The task is to identify, from 12 crystals that contain aluminium, a crystal whose mean nearest-neighbour distance equals 1.6786 Å within 0.0400 Å. I proceed candidate by candidate, calculating the mean nearest-neighbour distance with r2SCAN+rVV10 in VASP. The following table shows the mean atomic mass for each candidate, known in advance.

```
candidate	structure	mean atomic mass (u)
Nb2Al3Pt	P6_3/mmc	77
Al2B3PN4	R3m	17
AlBN2	Pmma	16
AlBP2	P-6m2	25
Al4CoNi2Ir	Pmmm	60
AlSbP2	Cm	53
NbAlOs2	Heusler	125
AlSbAsP	R3m	64
Al3B5As8	Pm	46
Al2GaP3	P3m1	36
YScAl2N4	Pmmm	30
Al2B2PN3	P-6m2	19
```

My choice is guided by earlier results for crystals that contain aluminium, in which those with a higher mean atomic mass mostly also show a larger mean nearest-neighbour distance. The first candidate is Al2B2PN3, with a mean nearest-neighbour distance of 1.8454 Å. Too high. The next choice is therefore AlBN2, with a lower mean atomic mass of 16 u. Its result is 1.5353 Å. Too low. The next choice is therefore Al2B3PN4, with a higher mean atomic mass of 17 u. Its result is 1.6931 Å. The search is over: this is the crystal that meets the target of 1.6786 Å.